Screening crystals that contain carbon for a target density

Among 16 crystals that contain carbon, one with a density of 2.861 g/cm³, within 0.400 g/cm³, is sought. Each candidate gets its own AM05 calculation in SIESTA 5.4.2.

The table gives the mean atomic mass of each candidate, known in advance.

| candidate | structure | mean atomic mass (u) |
|---|---|---|
| ZnCO3 | R-3c | 25.1 |
| Zr4C3N | Pm-3m | 51.9 |
| Na6SeC | R-3m | 28.6 |
| TiTa2NbV2C4 | Pm | 65.3 |
| Si22SnC | Amm2 | 31.2 |
| Zr2BC | R-3m | 51.3 |
| Hf3CN2 | C2/m | 95.9 |
| HfSi4Ge4C | R3m | 59.3 |
| In4C3 | R-3m | 70.8 |
| CO2 | P6_222 | 14.7 |
| Ba3C | P6_3/mcm | 106.0 |
| Ti3V3Si2C4 | P3m1 | 33.4 |
| ZrHfC2 | I4_1/amd | 73.4 |
| Na6CS | R-3m | 22.8 |
| ZrC | rock salt | 51.6 |
| Hf3VWC5 | R3m | 83.0 |

Earlier results for crystals that contain carbon show that those with a higher mean atomic mass mostly have a higher density. This guides the choice. First candidate: Zr4C3N, with a density of 6.886 g/cm³. Since the value is too high, Na6CS is tried next for its lower mean atomic mass of 22.8 u. It gives 1.897 g/cm³. Linear estimate from the last two results: a mean atomic mass of about 28.4 u. Next is Na6SeC (28.6 u), the closest left, with 1.766 g/cm³. Contrary to the rule of thumb, Na6SeC moved away from the target, so the mean atomic mass is not all that matters. The search continues. To raise the result, the next crystal has a higher mean atomic mass: Ti3V3Si2C4, at 33.4 u. Its calculation gives 5.052 g/cm³. The value lies above the target. A lower mean atomic mass is called for, and Si22SnC, at 31.2 u, gives 2.632 g/cm³. Close enough to 2.861 g/cm³, so this crystal is the one looked for.